This section determines, by r2SCAN calculations in VASP, the biaxial strain in the (100) plane for which the volume per atom of Ge2Bi2Te5 (Cm) is 34.3 Å³, within 0.1 Å³. The admissible settings for a run are limited to -0.8, 0, +0.8 and +1.6 %.

The initial run is made at 0 % and gives 33.4 Å³.

At this stage the result was too low. It is known that stretching a crystal usually gives it more volume. Accordingly, the search moved to +1.6 %, where the calculated value was 34.2 Å³. As this is within the tolerance of the target value, no further runs were made. The search required two runs.